Here 12 germanium-doped crystals are searched for a substitution energy of 1.1 eV, within 0.1 eV. PET-OMAD-S runs in UPET take them one after another. Candidates and their distance to the site's neighbours, from earlier calculations:

```
candidate,crystal structure,defect,mean distance to neighbours (Å)
Hf2SiAs3,P-4m2,"Ge-doped, cell of 24 atoms",2.67
TaAl5CuMo,P4/mmm,"Ge-doped, cell of 32 atoms",2.78
W2MoSi6,Fmmm,"Ge-doped, cell of 27 atoms",2.64
In3Sb2As,P-3m1,"Ge-doped, cell of 24 atoms",2.85
TiO2,P4_2/mnm,"Ge-doped, cell of 24 atoms",1.91
AlGaSbAs,R3m,"Ge-doped, cell of 28 atoms",2.57
Sc4Al2GaInN8,P2/m,"Ge-doped, cell of 32 atoms",2.13
Ga2InN3,I-4m2,"Ge-doped, +2% biaxial strain in the (001) plane, cell of 30 atoms",1.91
AlNi,R-3m,"Ge-doped, cell of 32 atoms",2.59
BaAl2P2,P6_3/mmc,"Ge-doped, cell of 30 atoms",2.50
Ba3SrSi8,R32,"Ge-doped, cell of 24 atoms",2.49
Y2Ga8Cu,P4/mmm,"Ge-doped, cell of 33 atoms",3.00
```

Among germanium-doped crystals, those with a larger distance to the site's neighbours mostly have a lower substitution energy, according to earlier results. The choice follows that.

To begin, Ge-doped TaAl5CuMo was calculated. It gives 0.1 eV. To bring the value up, the next candidate has a smaller distance to the site's neighbours: Ge-doped BaAl2P2 (2.50 Å). It returns 1.5 eV. Linear estimate from the last two results: a distance to the site's neighbours near 2.58 Å. Of the remaining candidates, Ge-doped AlNi, at 2.59 Å, comes nearest. Result: 0.3 eV. The last result is below the target, so the search moves to a smaller distance to the site's neighbours. Ge-doped AlGaSbAs, with 2.57 Å, gives 1.1 eV. That matches 1.1 eV within the tolerance, so this is the crystal.